### Searching over the biaxial strain in the (110) plane for a target volume per atom in Ga2Pt (antifluorite)

At what biaxial strain in the (110) plane does the volume per atom of Ga2Pt (antifluorite) reach 16.807 Å³, to within 0.020 Å³? We answer this with calculations using PBEsol in Quantum ESPRESSO 7.5. The runs are restricted to -3, -2, -1 and 0 %, and no other settings can be used.

A first run at -2 % yields 16.980 Å³. At this stage the value is too high. We know that stretching a crystal usually gives it more volume, so we move to -3 % and obtain 16.820 Å³. That is within the tolerance, so the search finishes after two runs.